**Finding the biaxial strain in the (001) plane that gives HfSiC2 (P-4m2) a chosen shear modulus**

For HfSiC2 (P-4m2), the shear modulus depends on the biaxial strain in the (001) plane. The search seeks a shear modulus of 36.02 GPa, within 1.00 GPa. The calculations use Quantum ESPRESSO 7.5 with PBEsol. The possible settings are -0.75, 0, +0.75 and +1.5 %. Values between them were not calculated.

The search starts at 0 %. This gives 38.75 GPa. The value is too high. With only one run, the direction is unclear. A run at +0.75 % gives 42.63 GPa. A straight line through the last two runs reaches the target at about -0.53 %. The nearest available setting is -0.75 %. It gives 33.89 GPa. Neither -0.75 % nor 0 % gives a result within the tolerance, although the target of 36.02 GPa lies between them. They are neighbouring settings. The closer value, 33.89 GPa, belongs to -0.75 %. A straight line between the two results reaches the target at about -0.42 %.